The search concerns 9 crystals that contain tin. The aim is to find one with an effective electron mass of 0.743 mₑ ± 0.010 mₑ, calculating the candidates one at a time with PBE in the unnamed code. The band gap of each candidate is known from earlier calculations and is listed below.

```
candidate	band gap (eV)
HfSnPb2O6 (Pmm2)	2.2
HfSi4Ge2SnO16 (C2)	3.7
Cs2Sn2I3Cl3 (P-4m2)	0.8
Zr2GeSnO8 (I-42m)	2.3
Hf3SnO8 (Immm)	2.6
HfAl2SnO6 (P4/mmm)	1.7
SiSn3O8 (P2/m)	1.1
Sn4Se7S (R3m)	0.4
Mg4Si3SnN8 (P3m1)	0.8
```

Previous results for crystals that contain tin relate the two properties. Those with a larger band gap mostly have a larger effective electron mass, and this directs the choice.

Starting with HfSnPb2O6, the result is 0.443 mₑ.

To raise the value, a candidate with a larger band gap is taken: HfSi4Ge2SnO16, at 3.7 eV. The result is 0.748 mₑ.

This crystal is the one sought, and the search ends.